For YNbO4 (P2_1), the question is which biaxial strain in the (001) plane gives an effective electron mass of 1.583 mₑ, to within 0.008 mₑ. It is answered with TPSS calculations in VASP 6.6.1. The choice of setting is confined to -3, -2, -1 and 0 %.

The search starts at 0 %, which gives 1.477 mₑ.

The first run used a setting at one end of the available range, and its value was too low. Only settings on one side therefore remain, and the next is -1 %, which gives 1.519 mₑ.

That moved towards the target but fell short. Going further, to -2 %, gives 1.579 mₑ.

That is close enough to 1.583 mₑ, and the search finishes here.